## Selection by transverse speed of sound among crystals that contain carbon

Among 16 crystals that contain carbon, a crystal with a transverse speed of sound of 1.78 km/s is sought, within a tolerance of 0.10 km/s. Each candidate is calculated in turn, with PET-OMAD-S in UPET 0.3.1. The mean atomic mass is already known for every candidate and is listed below.

| candidate | mean atomic mass (u) |
|---|---|
| GePb4C3 (P-4m2) | 117.2 |
| Nb6C5N (P-31m) | 52.6 |
| Zr2TaC2N (P3m1) | 66.9 |
| Nb2Si4Ge3C3 (P3m1) | 46.0 |
| Nb2V2CN3 (P4mm) | 42.7 |
| HfVMoC2 (R3m) | 69.9 |
| Nb2AsC (P6_3/mmc) | 68.2 |
| Ta2Nb3VC6 (C2/m) | 63.6 |
| Si7C (Pm) | 26.1 |
| GePb2C (P-4m2) | 124.8 |
| Si4GeSn2C5 (Cm) | 40.2 |
| Si4Ge4SnC (Cm) | 53.4 |
| TaSi3Ge3C (P3m1) | 61.9 |
| TiNbCN (P3m1) | 41.7 |
| Nb2SiC (P4/mmm) | 56.5 |
| NbAlC2 (P-6m2) | 36.0 |

Previous results for crystals that contain carbon point to an opposing tendency, namely that a higher mean atomic mass mostly accompanies a lower transverse speed of sound. This informs the choice.

The search began with Nb2V2CN3. Its transverse speed of sound came out as 4.18 km/s.

The value lies above the target. The next calculation was for GePb4C3, which has a higher mean atomic mass (117.2 u), and the result was 1.82 km/s.

The result matches the target of 1.78 km/s, so this is the crystal that was looked for. The search took two runs.